## Selection of a crystal by effective hole mass from crystals that contain germanium

To find which of 12 crystals that contain germanium reaches an effective hole mass of 1.74 mₑ to within 0.08 mₑ, candidates were calculated in turn using SCAN as implemented in VASP.

The minimum direct gap of each candidate is known from earlier calculations and is listed in the following table.

| candidate | structure | minimum direct gap (eV) |
|---|---|---|
| SiGeSn2Se4S4 | C2 | 2.19 |
| Si3GeO8 | C2 | 5.42 |
| Zr4NiPt3Ge4 | R3m | 1.46 |
| Si2GeSnO8 | Cmmm | 3.28 |
| ZrGe2SnO8 | Cmmm | 2.40 |
| Hf4NiPt3Ge4 | R3m | 1.50 |
| ZrGeSn2Se4S4 | C2 | 1.68 |
| Si13Ge | R3 | 1.70 |
| Ti4NiPt3Ge4 | R3m | 1.36 |
| ZrGeO4 | Cmmm | 1.89 |
| ZrGeO4 | I-4m2 | 3.87 |
| Ge2SeSO6 | Pm | 3.29 |

Among crystals that contain germanium, a larger minimum direct gap has in earlier results mostly gone with a larger effective hole mass, which served as a guide in choosing the next candidate. Starting with ZrGeSn2Se4S4, the calculation gives an effective hole mass of 1.22 mₑ. This is too low, so a crystal with a larger minimum direct gap is taken next: SiGeSn2Se4S4, with a minimum direct gap of 2.19 eV. It gives 0.81 mₑ. The outcome for SiGeSn2Se4S4 runs counter to the expected trend, so the minimum direct gap cannot be the sole guide. Since the value falls short of the target, the next candidate is Si2GeSnO8, whose minimum direct gap is larger at 3.28 eV. Its result is 1.34 mₑ. From the last two results, a linear estimate points to a minimum direct gap of about 4.10 eV. Among the crystals not yet calculated, ZrGeO4 (I-4m2) lies nearest, at 3.87 eV, and gives 4.79 mₑ. According to a linear estimate, the target corresponds to a minimum direct gap of about 3.35 eV. The candidate closest to this among those left is Ge2SeSO6 (3.29 eV), with a result of 1.71 mₑ. Its result meets the target of 1.74 mₑ within the tolerance, which identifies it as the crystal sought.